# Strain along [1-100] under uniaxial stress and the transverse strain of Zn2CdTe3 (P3m1)

At which strain along [1-100] under uniaxial stress does the transverse strain of Zn2CdTe3 (P3m1) come to -0.252 %, within 0.060 %? The question is addressed by calculations with PBE, carried out in the unnamed code. Because the runs were restricted to -2, -1, +1 and +2 %, intermediate settings are not considered here.

At +2 %, the initial calculation yields -0.553 %. Given that a crystal that is stretched in one direction usually shrinks across it, and that the present value is too low, the setting -1 % follows. Its result is 0.288 %. According to a linear estimate from the last two runs, the target lies at about +0.9 %. A run at the nearest available setting, +1 %, gives -0.281 %. Since the target of -0.252 % is met within the tolerance, the search stops here.